We look for a mean nearest-neighbour distance of 2.3546 Å, within 0.0200 Å, among 14 crystals that contain silicon. One crystal is calculated at a time. The method is PBE, and the program is CP2K. The mean atomic masses of all candidates are known in advance. They are shown below.

```
candidate    structure  mean atomic mass (u)
TiIrSi2         Pmn2_1                    74
Co4SiGe3            R3                    60
TaSiGe            Fdd2                    94
ZrHfSiGe          Pmmm                    93
HfSi2GeO8           P1                    36
ZrSi4SnC4         Imm2                    37
PtIrSi2         Pmn2_1                   111
VCo2PdSi2       P2_1/m                    55
FeSi             P2_13                    42
ZrTi3Si4Ge4         C2                    53
NiAuSi4         P4/mmm                    61
PdIrSiGe            Pm                   100
TiNi2MoSi2      Pmc2_1                    53
Pd2Si3Ge          F222                    62
```

The choice of candidate relies on earlier results for crystals that contain silicon. In those results, the mean nearest-neighbour distance is mostly larger where the mean atomic mass is higher.

The first candidate is HfSi2GeO8. Its mean nearest-neighbour distance comes out as 1.8033 Å. This is too low. So a crystal with a higher mean atomic mass is next: ZrHfSiGe, with 93 u. It gives 2.7442 Å. The linear estimate for the mean atomic mass is about 69 u. Of the remaining crystals, TiIrSi2 is closest, at 74 u. The value is 2.5177 Å. A straight line through the last two results puts the target at a mean atomic mass of about 60 u. Of the crystals left, Co4SiGe3 comes nearest, with 60 u. It gives 2.3494 Å. This matches the target of 2.3546 Å within the tolerance. The search ends with this crystal.